To locate the share of Hg replaced by Mg at which HgTe (zinc blende) attains a maximum zone-centre vibration frequency of 243.28 cm⁻¹ within 4.00 cm⁻¹, we performed r2SCAN calculations in VASP at several settings. Within the present set of calculations, the setting can take only the values 0, 25, 50, 75 and 100 %, and values in between are not accessible.

We begin at 0 %, where the calculation yields 127.53 cm⁻¹. The extreme setting used in the first run produced a value that was too low, which leaves only one side of the range open. The run with 50 % follows and gives 253.94 cm⁻¹. The target lies between the results at 0 % and 50 %, so the next run is made at 25 %, between these two settings. It gives 243.53 cm⁻¹. The result therefore agrees with the target of 243.28 cm⁻¹ within the tolerance, and no further runs are needed. An interpolation between the calculated points indicates that the value would equal 243.28 cm⁻¹ at roughly 24.9 %.